## Finding a target mean nearest-neighbour distance among crystals of three elements

We search 9 crystals of three elements for one whose mean nearest-neighbour distance equals 1.8147 Å within 0.0400 Å. Each candidate in turn gets a calculation with LDA in SIESTA.

The known mean atomic mass of all candidates appears in the following table.

| candidate | mean atomic mass (u) |
|---|---|
| MgPb2S3 (P-3m1) | 89 |
| SiAs2O7 (P6_3/m) | 29 |
| NiAsO3 (R3m) | 36 |
| ZnSiN2 (P-6m2) | 30 |
| Hf3TiN4 (R-3m) | 80 |
| Sn3TeSe2 (C2/c) | 107 |
| Ta2RuW (P4/mmm) | 162 |
| LiTaS3 (Amm2) | 57 |
| V4CN3 (Cmmm) | 32 |

Earlier results for crystals of three elements show that those with a higher mean atomic mass mostly have a larger mean nearest-neighbour distance, and this guides the choice of the next candidate.

We begin with Ta2RuW and obtain 2.7284 Å. The result lies above the target. We therefore turn to Hf3TiN4, whose mean atomic mass of 80 u is lower, and obtain 2.1934 Å. This is too high, so the next candidate has a lower mean atomic mass: NiAsO3, with 36 u. It gives 1.8728 Å. Too high, so we pick a crystal with a lower mean atomic mass, namely ZnSiN2 at 30 u. It yields 1.7973 Å. That matches the target of 1.8147 Å, and the search stops after four runs.